Pressure as a control on the lattice parameter c of Mg3Al2O6 (R3m)

The question here concerns Mg3Al2O6 (R3m): for what pressure is its lattice parameter c equal to 39.92 Å, within 0.06 Å? I address it with PBEsol, as implemented in VASP 6.6.1. Calculations are available only at the following settings: 0, 4, 8 and 12 GPa.

I started the search at 0 GPa, where the value comes out as 40.42 Å.

The search has so far produced a value that is too high. As pressure usually shortens the lattice parameters, the setting to try next is 8 GPa. Its result is 39.79 Å.

Since the target is bracketed by the runs at 0 GPa and 8 GPa, the next run was at 4 GPa, between the two. The result is 40.09 Å.

The closest I can get is 8 GPa, which gives 39.79 Å. The target of 39.92 Å lies between the results for 4 GPa and 8 GPa, neighbouring settings with no other available setting between them, and neither is within the tolerance. Joining the two results by a straight line, I find the target at about 6.3 GPa.